We ask at which thickness of a film with (100) faces the surface energy of TaWSi2Ge2 (C2/m) reaches 1.739 J/m², within 0.004 J/m², and answer with PBE calculations in SIESTA. Runs are available at 4.1, 8.2, 12.3 and 16.4 Å and at no other setting.

We start at 8.2 Å and obtain 1.712 J/m².

Since the value falls short of the target and one run gives no direction, we add a run at 12.3 Å. It returns 1.739 J/m².

The result lies within the tolerance, which ends the search after two runs.